**Finding the share of C replaced by Ge at which SiC (wurtzite) reaches a given Debye temperature**

Which share of C replaced by Ge gives SiC (wurtzite) a Debye temperature of 603.14 K, within 30.00 K? Runs with r2SCAN in VASP settle the question. Calculations are available only at the following settings: 0, 33.3, 66.7, 83.3 and 100 %.

The run at 83.3 % comes first and gives 531.84 K. The value is too low. With only one run the direction is unknown, so a second run follows at 66.7 %, giving 605.57 K. The result meets the target of 603.14 K within the tolerance, so no further run is needed. The search took two runs.